The goal was to find, among 14 crystals that contain antimony, a crystal with a mean nearest-neighbour distance of 2.578 Å, give or take 0.020 Å. Candidates were calculated one by one with PBE+D3 in CP2K. The table gives the mean atomic mass of each candidate, known in advance.

```json
[
  {"candidate": "MgSbSe3 (R-3)", "mean atomic mass (u)": 76.60},
  {"candidate": "Al2Ga3Sb3P2 (R3m)", "mean atomic mass (u)": 69.04},
  {"candidate": "AlGaSbAs (Pmm2)", "mean atomic mass (u)": 73.35},
  {"candidate": "Sb2TeSe2 (R-3m)", "mean atomic mass (u)": 105.81},
  {"candidate": "GaIn4Sb3As2 (Cm)", "mean atomic mass (u)": 104.41},
  {"candidate": "Al3BSb2As2 (Pmm2)", "mean atomic mass (u)": 60.64},
  {"candidate": "InAlSb2 (P3m1)", "mean atomic mass (u)": 96.33},
  {"candidate": "Bi3SbTe6 (R3m)", "mean atomic mass (u)": 151.43},
  {"candidate": "GaAlSb2 (R3m)", "mean atomic mass (u)": 85.06},
  {"candidate": "In2Ag4SnSb (Pmm2)", "mean atomic mass (u)": 112.70},
  {"candidate": "AlSb (zinc blende)", "mean atomic mass (u)": 74.37},
  {"candidate": "GaInSbAs (Pmm2)", "mean atomic mass (u)": 95.31},
  {"candidate": "SbTe3 (R3m)", "mean atomic mass (u)": 126.14},
  {"candidate": "GaInSb2 (P3m1)", "mean atomic mass (u)": 107.02}
]
```

For crystals that contain antimony, earlier results suggested that a higher mean atomic mass usually meant a larger mean nearest-neighbour distance, so the search followed that lead.

The search began with GaIn4Sb3As2, which gave 2.658 Å.

Too high, and the search moved to a lower mean atomic mass, choosing GaInSbAs (95.31 u), which gave 2.612 Å.

The last two points, on a straight line, placed the target at a mean atomic mass of about 88.58 u. Among those left, GaAlSb2 with 85.06 u came closest. Its result was 2.685 Å.

GaAlSb2 went against the rule of thumb and moved the result away from the target. Other factors besides the mean atomic mass were at work, and the search continued. With the result too high, the next pick was AlGaSbAs, whose mean atomic mass was lower at 73.35 u. It gave 2.549 Å.

According to a linear estimate, the target corresponded to a mean atomic mass of about 75.85 u. The best match left was MgSbSe3, at 76.60 u, giving 2.588 Å.

That was close enough to 2.578 Å, so this crystal was the one the search had been looking for. It took five runs.